The electronic permittivity of BaSrHfTiO6 (Pmm2) as a function of the biaxial strain in the (001) plane

To find out at which biaxial strain in the (001) plane the electronic permittivity of BaSrHfTiO6 (Pmm2) equals 5.127 to within 0.010, a series of LDA calculations was run in VASP. Only the settings -4.5, -3, -1.5 and 0 % were available for the runs.

The search begins at -3 %, where the result is 5.077.

This is too low, and one run alone does not show which way to go, so a second run was made at -1.5 %, which gives 5.133.

Since this result lies within the tolerance, the search was complete after two runs.

By interpolating between the runs, exactly 5.127 would correspond to a setting of about -1.66 %.